# Search for a target degree of spin polarisation near the Fermi level among crystals of space group R3m that contain platinum

Which of 11 crystals of space group R3m that contain platinum has a degree of spin polarisation near the Fermi level of 16.09 %, within 2.00 %? The degree of spin polarisation near the Fermi level is calculated with PBE in VASP 6.6.1, one candidate at a time. Each candidate's mean atomic mass is known beforehand and is given here.

```
candidate	mean atomic mass (u)
VCrCd2Pt2	120
Fe2Co3Pt3	109
CrCd2FePt2	120
Co2Cu2Pt	88
MnCrCd2Pt2	120
Fe2CoPt	91
Ni2PdPt	105
CoNi2Pt	93
Fe3Ni3Pt	77
CrCd2NiPt2	121
Co3Ni2Pt3	110
```

Since earlier results for crystals of space group R3m that contain platinum mostly pair a higher mean atomic mass with a lower degree of spin polarisation near the Fermi level, the candidates are chosen accordingly. Starting with Co2Cu2Pt, the result is 66.80 %. The value is too high, so we turn to CrCd2NiPt2, whose mean atomic mass is higher at 121 u. Its result is 15.70 %. With a result inside the tolerance, this is the crystal sought, found after two runs.